### Which biaxial strain in the (0001) plane brings the mean nearest-neighbour distance of Ba2TaBiO6 (R-3) to a set value

The question is which biaxial strain in the (0001) plane gives Ba2TaBiO6 (R-3) a mean nearest-neighbour distance of 2.2191 Å, to within 0.0010 Å, and it is answered by vdW-DF2 calculations in SIESTA. Calculations are available only at -3, -2, -1 and 0 %, so the answer has to be chosen from among these settings.

The first run, at 0 %, gives 2.2292 Å. We know that stretching a crystal usually moves its atoms apart. With the value so far too high, this tells us to continue with -1 %, and that run yields 2.2198 Å. That is close enough to the target, and the search is complete after two runs.